The question here is which pressure gives Lu2TlAg (Heusler) a density of 12.07 g/cm³, to within 0.04 g/cm³. Calculations with PBEsol, run in VASP, are used to answer it. We can perform runs at 0, 1.5, 3, 4.5 and 6 GPa, but at no other settings.

Starting at 0 GPa, the result is 11.86 g/cm³.

Because pressure raises the density, a result that is too low tells us which side to search next. The protocol takes 1.5 GPa and obtains 12.09 g/cm³.

That is within the tolerance, and no further run is needed.